The question was at which biaxial strain in the (001) plane the density of Mg3ZnO4 (Cmmm) reaches 4.32 g/cm³, to within 0.02 g/cm³. I've tried to answer it with PBEsol calculations in the unnamed plane-wave code. We can run at -1.2, 0, +1.2 and +2.4 %, but not at anything in between or beyond those.

Starting at 0 %, I obtained 4.45 g/cm³.
Because stretching a crystal usually lowers its density, a value that is too high tells you which side of the range to search. I therefore went to +1.2 % and got 4.37 g/cm³.
Drawing a straight line through the last two results gives about +1.9 % for the target. The closest setting I could use was +2.4 %, and there the result was 4.29 g/cm³.
So the search ends without a match. The target, 4.32 g/cm³, falls between the results for the neighbouring settings +1.2 % and +2.4 %, and neither is within the tolerance. The closest result is 4.29 g/cm³, for +2.4 %. On a straight line between the two, the target would be met at about +1.9 %.